## Which of the silicon-doped crystals has the wanted substitution energy

This entry searches 10 silicon-doped crystals for one whose substitution energy is -1.07 eV to within 0.20 eV. Candidates are calculated one after another with PBEsol, using the unnamed plane-wave code.

For each candidate the change in volume per atom is already known from earlier calculations, and these values are collected in the following table.

<table>
<tr><th>candidate</th><th>crystal structure</th><th>defect</th><th>change in volume (%)</th></tr>
<tr><td>AlGa10InAs2P10</td><td>P1</td><td>Si-doped, cell of 24 atoms</td><td>0.6</td></tr>
<tr><td>Mn3AlIr4</td><td>Im-3m</td><td>Si-doped, cell of 32 atoms</td><td>-0.2</td></tr>
<tr><td>Fe2CoGe</td><td>F-43m</td><td>Si-doped, cell of 32 atoms</td><td>-0.6</td></tr>
<tr><td>Ga4CdO7</td><td>C2/c</td><td>Si-doped, cell of 24 atoms</td><td>-0.2</td></tr>
<tr><td>AlPt</td><td>P2_13</td><td>Si-doped, cell of 32 atoms</td><td>-0.2</td></tr>
<tr><td>TaC</td><td>rock salt</td><td>Si-doped, cell of 54 atoms</td><td>1.8</td></tr>
<tr><td>CaC2</td><td>C2/m</td><td>Si-doped, cell of 72 atoms</td><td>0.6</td></tr>
<tr><td>Al4Ga2Sb5As</td><td>P3m1</td><td>Si-doped, cell of 48 atoms</td><td>0.1</td></tr>
<tr><td>CuAg2PSe4</td><td>I-4</td><td>Si-doped, cell of 40 atoms</td><td>0.0</td></tr>
<tr><td>Zr2CN</td><td>R-3m</td><td>Si-doped, cell of 32 atoms</td><td>2.9</td></tr>
</table>

The choice is guided by earlier results for silicon-doped crystals, in which the change in volume per atom and the substitution energy mostly rise together.

First to be calculated is Si-doped Zr2CN, which comes out at 3.13 eV. That is too high, so a crystal with a smaller change in volume per atom is chosen next: Si-doped AlGa10InAs2P10, whose change in volume per atom is 0.6 %. It gives 1.19 eV. Since the result lies above the target, the next candidate should have a smaller change in volume per atom. The crystal Si-doped Fe2CoGe, with -0.6 %, gives -0.87 eV. The result lies within the allowed deviation from the target, and this crystal ends the search.